For SnPbO2 (P4mm), we vary the strain along [001] under uniaxial stress until the band gap matches 1.08 eV to within 0.01 eV, calculated with HSE06@PBE in GPAW 26.7.0. All structures had been relaxed with PBE+D3(BJ) prior to these calculations. Only the settings -2, -1, 0, +1 and +2 % are admissible for the calculations.

Starting from 0 %, the calculation gives 1.12 eV. With the result above the target and only one point available, a run at -1 % tests the direction. It returns 1.10 eV.

From a straight line through the last two runs, the target lies near -2.0 %. Running at the nearest setting, -2 %, yields 1.08 eV. This lies within the tolerance, and the search ends after three runs.